A search through crystals of space group P2_1/c for a given Debye temperature

We search 12 crystals of space group P2_1/c for a Debye temperature of 545 K, within 20 K. Each candidate needs its own calculation. These use SevenNet-l3i5 in SevenNet 0.13.0. We start from known values. The table shows the mean nearest-neighbour distance of each candidate, taken from earlier calculations.

| candidate | mean nearest-neighbour distance (Å) |
|---|---|
| CoAuSe4 | 2.4290 |
| LuYAl2O6 | 1.8565 |
| CoAgBi4 | 2.6593 |
| Ba2Sb2O5 | 2.1441 |
| YNbO4 | 2.0387 |
| YScAl2O6 | 1.8489 |
| CdP4 | 2.2957 |
| NaBO2 | 1.5965 |
| NiPtAs4 | 2.4165 |
| ZrO2 | 2.1119 |
| Na2ZnTe2 | 2.8487 |
| NbAlO4 | 1.8972 |

Earlier data on crystals of space group P2_1/c help here. In these, the Debye temperature is mostly lower where the mean nearest-neighbour distance is larger. This tells us which candidate to try. We begin with YScAl2O6, which gives 576 K. This is too high. So we pick a crystal with a larger mean nearest-neighbour distance: NbAlO4, with 1.8972 Å. It gives 732 K. The result for NbAlO4 moved away from the target. This goes against the rule of thumb. So the mean nearest-neighbour distance is not all that counts. We continue the search. We are above the target. Next is CdP4, with a larger mean nearest-neighbour distance of 2.2957 Å. Its result is 254 K. A straight line through the last two results puts the target at a mean nearest-neighbour distance of about 2.0531 Å. Of the remaining candidates, YNbO4 comes nearest, with 2.0387 Å. It gives 543 K. The value agrees with 545 K within the tolerance. So this crystal is the one we wanted.